## Search for a target band gap among crystals of three elements

Which of 12 crystals of three elements has a band gap of 3.54 eV, within 0.20 eV? To answer this, the band gap is computed for each candidate in turn, with HSE03 in VASP 6.6.1. The crystal structures were relaxed beforehand with PBEsol, a different method from the one used for these values. The table below lists each candidate together with its mean atomic mass, which is already known.

```
candidate	mean atomic mass (u)
Y2SeO2 (P-3m1)	57.76
Fe3RhN (Pm-3m)	56.89
AlCuO2 (P6_3/mmc)	30.63
K4BrCl3 (Pm-3m)	42.83
CsCuO2 (Cmcm)	57.11
MgCoO2 (Pmn2_1)	28.81
HfTiO4 (P-4m2)	48.39
HfTiO4 (P2_1/m)	48.39
In3AsP2 (P3m1)	80.22
Ga2InAs3 (P6_3mc)	79.84
ZrSnO4 (C2)	45.66
SrCaF4 (P4/mmm)	33.95
```

Among crystals of three elements, earlier calculations indicate that those with a higher mean atomic mass generally have a smaller band gap, and the selection was made on this basis.

Starting with CsCuO2, the calculated value is 2.65 eV. Since the result is too low, HfTiO4 (P-4m2) is chosen next for its lower mean atomic mass of 48.39 u. Its calculated value is 3.64 eV. As the result lies within the tolerance, the search ended with this crystal.